This part looks for a crystal among 12 crystals of space group P2/m whose mean nearest-neighbour distance is 2.48 Å, with a tolerance of 0.03 Å. Candidates are calculated one after the other with PBE, using the unnamed code.

Before the search starts, the mean atomic mass of each candidate is known. The values are given below.

| candidate | mean atomic mass (u) |
|---|---|
| TiTaAl2 | 70.70 |
| WMo3N4 | 65.96 |
| ScAlIn2N4 | 44.70 |
| KLaZrTiO6 | 41.31 |
| Co2Cu | 60.47 |
| ReMoO6 | 47.27 |
| TiNbNi2Si4 | 46.31 |
| NbMo3O8 | 42.40 |
| ReW3 | 184.43 |
| Zr2HfTiN4 | 58.10 |
| Fe7Co6Ni | 57.37 |
| TiVW2 | 116.62 |

Previous results for crystals of space group P2/m indicate that the mean nearest-neighbour distance is mostly larger where the mean atomic mass is higher. This relation guided the search. Starting with Zr2HfTiN4, the mean nearest-neighbour distance comes out as 2.22 Å. The result lies below the target, so TiVW2 is tried next, as its mean atomic mass is higher (116.62 u). It gives 2.66 Å. This is too high, so the next candidate has a lower mean atomic mass: TiTaAl2, with 70.70 u. It gives 2.84 Å. With TiTaAl2, the value moved away from the target instead of closer, which shows that the mean atomic mass does not decide everything. The search therefore continues. Since the result is above the target, a crystal with a lower mean atomic mass is chosen next. This is Co2Cu, whose mean atomic mass is 60.47 u, and it gives 2.48 Å. The result is within the tolerance, which means this crystal is the answer, found after four runs.